# The ionisation energy across sheets that contain iodine and the search for a target value

Which of 12 sheets that contain iodine has an ionisation energy of 6.30 eV, within 0.04 eV? The ionisation energy is calculated for one candidate at a time with PBE in VASP.

The mean nearest-neighbour distance of each candidate is known from earlier calculations and is listed in the following table.

```json
[
  {"candidate": "VIBrO", "mean nearest-neighbour distance (Å)": 2.155},
  {"candidate": "ZnCdI4", "mean nearest-neighbour distance (Å)": 2.914},
  {"candidate": "BiI3", "mean nearest-neighbour distance (Å)": 3.120},
  {"candidate": "CaI2", "mean nearest-neighbour distance (Å)": 3.163},
  {"candidate": "ZnSnI4", "mean nearest-neighbour distance (Å)": 2.955},
  {"candidate": "HfIN", "mean nearest-neighbour distance (Å)": 2.450},
  {"candidate": "Sn2Pb2I7Br", "mean nearest-neighbour distance (Å)": 3.173},
  {"candidate": "SnPbI2Br2", "mean nearest-neighbour distance (Å)": 3.113},
  {"candidate": "GeSnI4", "mean nearest-neighbour distance (Å)": 3.079},
  {"candidate": "ZnGeI6", "mean nearest-neighbour distance (Å)": 2.801},
  {"candidate": "MgI2", "mean nearest-neighbour distance (Å)": 2.947},
  {"candidate": "LiAlI4", "mean nearest-neighbour distance (Å)": 2.794}
]
```

Earlier results for sheets that contain iodine show that those with a larger mean nearest-neighbour distance mostly have a higher ionisation energy. This tendency guides the choice among the candidates.

We start with BiI3, which gives 6.61 eV. The value exceeds the target, so we turn to a smaller mean nearest-neighbour distance and calculate MgI2 (2.947 Å), which yields 6.47 eV. The last two results define a straight line that reaches the target at a mean nearest-neighbour distance of about 2.737 Å. The nearest candidate still available is LiAlI4, with 2.794 Å, and its result is 5.99 eV. A straight line through the last two results puts the target at a mean nearest-neighbour distance of about 2.893 Å. Of the crystals left, ZnCdI4 comes nearest, with 2.914 Å, and gives 6.27 eV. With this result, the crystal sought has been found, after four runs in total.